Target band gap of Sb2Te2S (R3m): scan over biaxial strain in the (0001) plane

Calculations with PBE+D3(BJ) in GPAW 26.7.0 were run for Sb2Te2S (R3m) to find the biaxial strain in the (0001) plane giving a band gap of 0.398 eV, within 0.008 eV. Only the settings 0, +0.75, +1.5 and +2.25 % were accessible to the calculations.

The search began with a run at +1.5 % and a result of 0.328 eV. This came out too low, but one run alone did not show the direction, so a second run followed at +0.75 %, giving 0.393 eV. That result was close enough to 0.398 eV, so the search stopped after two runs.